Task: find the share of Ba replaced by Sr at which the mean nearest-neighbour distance of BaS (rock salt) reaches 2.981 Å, within 0.009 Å. Each run calculates the mean nearest-neighbour distance with PBEsol in Quantum ESPRESSO. Only the settings 0, 25, 75 and 100 % are available for runs.

Run 1 at 25 %: 3.132 Å. The result lies above the target, and a single run gives no direction. The run at 0 % gives 3.172 Å. Since the last step led away from the target, the search turns to 100 %, which gives 2.984 Å. The tolerance is met, which completes the search after three runs.